Here we search 14 crystals that contain lithium for a maximum zone-centre phonon frequency without LO shift of 194.05 cm⁻¹, allowing 20.00 cm⁻¹ either way. Every calculation is a PBE run in VASP, made for one candidate before moving on. For each candidate the volume per atom has been calculated before, and the values are listed in the table.

| candidate | structure | volume per atom (Å³) |
|---|---|---|
| LiPSe2 | Cm | 20.843 |
| LiInSn | half-Heusler | 26.189 |
| LiGaAg2 | Heusler | 16.208 |
| LiCd | Fd-3m | 19.147 |
| Li3BiO4 | Pmn2_1 | 12.374 |
| LiPSe2 | C2/m | 21.929 |
| KLiTe2 | P6_3/mmc | 36.100 |
| LiC | Immm | 11.748 |
| Li4AgCl5 | R-3m | 18.113 |
| K5LiSe3 | P-62m | 36.483 |
| LiNbS2 | P6_3/mmc | 15.885 |
| LiNbO3 | cubic perovskite | 12.356 |
| LiAgF2 | R-3m | 12.543 |
| LiInS2 | I-42d | 23.322 |

We are guided by earlier results for crystals that contain lithium: within this group, a larger volume per atom mostly goes with a lower maximum zone-centre phonon frequency without LO shift.

The search opens with LiInS2, which gives 357.75 cm⁻¹. Too high, so a larger volume per atom is wanted. We take LiInSn (26.189 Å³), which yields 205.79 cm⁻¹. This is the crystal that meets the target of 194.05 cm⁻¹, and we stop after two runs.